Calculations with PBEsol in the unnamed plane-wave code locate the strain along [100] under uniaxial stress that brings the minimum direct gap of BaAgSeF (P4/nmm) to 1.24 eV, within 0.01 eV. The computed data cover only the settings 0, +1, +2 and +3 %.

The first run, at 0 %, gives 1.27 eV. Since the result at the extreme setting was already too high, the search continues on the one remaining side with +1 %, which gives 1.25 eV. This is within the tolerance of the target, and the search ends.